The aim was to find the biaxial strain in the (0001) plane at which Si5Ge4Sn3 (P3m1) has a mean nearest-neighbour distance of 2.4487 Å, to within 0.0004 Å, using PET-OMAD-S calculations in UPET 0.3.1. The available runs are restricted to -1.5, -1, -0.5 and 0 %, and intermediate settings were not computed.

A first calculation at -1 % yields 2.4517 Å. It is known that stretching a crystal usually moves its atoms apart. As the value so far is too high, the search turned to -1.5 %, where the result was 2.4485 Å. The result falls within the tolerance, so no further runs are needed. In total the search took two runs. Interpolated between the calculated points, the value would be exactly 2.4487 Å at around -1.469 %.